**Tuning the density of ZrPtS4 (P2/m) by strain along [010] under uniaxial stress**

To establish the strain along [010] under uniaxial stress at which the density of ZrPtS4 (P2/m) equaled 5.864 g/cm³ to within 0.007 g/cm³, a series of PBE+D3(BJ) calculations was run in GPAW. Only the settings -1.5, 0, +1.5 and +3 % were available for the calculations.

The first run, at 0 %, gave 5.843 g/cm³. The value obtained so far was too low. Since stretching a crystal usually lowers its density, the search moved to −1.5 %, which gave 5.877 g/cm³. The results for −1.5 % and 0 %, adjacent among the available settings, enclosed the target of 5.864 g/cm³, but both missed the tolerance. With 5.877 g/cm³, −1.5 % was the closer of the two. A linear estimate between them located the target near −0.9 %.